In this section I look for the share of Ge replaced by Bi that brings the lattice parameter c of HfGe2 (Cmcm) to 3.832 Å, within 0.003 Å, with calculations done in UPET at the PET-OMAD-S level. Only the settings 0, 5, 12.5 and 25 % were available for the runs.

I started with a run at 25 %, which gives 3.842 Å. Run one used an end setting and came out too high. That leaves settings on one side only. Next is 5 %, which gives 3.781 Å. With the target between the results for 5 % and 25 %, the setting 12.5 %, which lies between these two, was tried next and gives 3.825 Å. Neither 12.5 % nor 25 % meets the tolerance, although the target of 3.832 Å lies between their results and the two settings are neighbours. The closest result is 3.825 Å, from 12.5 %. Drawing a straight line between both results gives about 17.6 % for the target.